The target is a mean nearest-neighbour distance of 3.052 Å for Bi5SbTe7Se2 (P3m1), within 0.001 Å. We calculate with PET-OMat-S+D3(BJ) in UPET 0.3.1 to locate the biaxial strain in the (0001) plane that gives it. Runs are available at -0.5, 0, +0.5 and +1 % and at no other setting.

At 0 %, the first calculation yields 3.048 Å.

With the value too low, the study turns to the side that the physics favours, because stretching a crystal usually moves its atoms apart. It runs +0.5 % and obtains 3.052 Å. This is within the tolerance, so the search ends.